The target is a band gap of 2.73 eV for KNaNb2O6 (R3m), within 0.02 eV. We calculate with r2SCAN in VASP to locate the shear strain between [0001] and [1-100] that gives it. The crystal structures stem from an earlier PBE relaxation. Runs are available at 0, +1.2, +2.4 and +3.6 % and at no other setting.

The search begins at +1.2 %, which gives 2.83 eV. The result is too high. One point does not fix the direction, so we test 0 %, which yields 2.95 eV. A straight line through the last two runs reaches the target at about +2.2 %. The nearest available setting, +2.4 %, gives 2.72 eV. The value is close enough to the target, so the search concludes after three runs.